**Maximum atomic spin moment of MnNiP2S6 (C2) as a function of biaxial strain in the (001) plane**

This search determines the biaxial strain in the (001) plane that gives MnNiP2S6 (C2) a maximum atomic spin moment of 4.063 μB within 0.006 μB. Each run is a rev-vdW-DF2 calculation in VASP. No runs can be made at settings other than -2.4, -1.2, 0, +1.2 and +2.4 %.

A first run at +1.2 % yields 4.090 μB.

A second run at +2.4 % is needed to establish the direction, since the first value is too high. It gives 4.117 μB.

A linear estimate based on the last two runs gives roughly 0.0 %. The next run uses 0 %, nearest to that, and yields 4.062 μB.

This run is within the tolerance. No further settings are tried.